To find which of 11 crystals that contain sulfur has an effective electron mass of 0.12 mₑ within 0.01 mₑ, calculations with GLLB-SC in GPAW 26.7.0 were carried out candidate by candidate. The crystal structures had previously been relaxed with r2SCAN.

The minimum direct gap of each candidate, as known from earlier calculations, is listed in the following table.

| candidate | minimum direct gap (eV) |
|---|---|
| SnSeS (I2_12_12_1) | 3.0 |
| Na3SbS4 (I-43m) | 3.7 |
| Cd4Te2SeS (P-42m) | 1.2 |
| CaS (rock salt) | 5.5 |
| Zn8Se3S5 (P3m1) | 2.6 |
| Zn3Se2S (Cmc2_1) | 2.8 |
| ZnCd5SeS5 (Cm) | 2.2 |
| Cd3Se2S (R3) | 1.7 |
| Cd5HgS6 (Cm) | 1.8 |
| Zn4Te2SeS (P-42m) | 1.8 |
| Al2CdS4 (I-4) | 4.9 |

Among crystals that contain sulfur, a larger minimum direct gap has been found in earlier results to go mostly with a larger effective electron mass, and the choice of candidates was guided accordingly.

1. The first candidate is Cd4Te2SeS, whose effective electron mass was calculated as 0.10 mₑ.
2. Too low a result led to the choice of a crystal with a larger minimum direct gap, namely Cd3Se2S (1.7 eV), which yielded 0.12 mₑ.

The result matches the target of 0.12 mₑ, and the search among the crystals was ended.